I looked for the biaxial strain in the (0001) plane that brings the density of Sb (R-3m) to 6.339 g/cm³, within 0.010 g/cm³, using SevenNet-0 in SevenNet 0.13.0 and trying one setting after another. Bear in mind that the calculations can be set up at -2, -1, 0, +1 and +2 % and at no other settings.

My starting point was 0 %, and the result there was 6.303 g/cm³. The value so far was too low, and since stretching a crystal usually lowers its density, the next setting had to lie on the side that corrects this. I chose −1 %, which gave 6.360 g/cm³. No setting reached the target in the end. −1 % and 0 % are neighbours among the available settings, and 6.339 g/cm³ lies between their results, yet neither result falls within the tolerance. The closer of the two is −1 %, with 6.360 g/cm³, and a straight line between them reaches the target at about −0.6 %.